To find out which strain along [0001] under uniaxial stress brought the volume per atom of YScO3 (R3c) to 12.55 Å³ (within 0.01 Å³), I did a series of calculations in SIESTA with PBEsol. The calculations could only be run at -2.25, -1.5, -0.75 and 0 %.

I started at 0 %, which gave 12.61 Å³. The result so far was too high, and stretching a crystal usually gives it more volume. That pointed to −0.75 % as the next setting, which gave 12.55 Å³. That matched the target of 12.55 Å³ within the tolerance, so I stopped.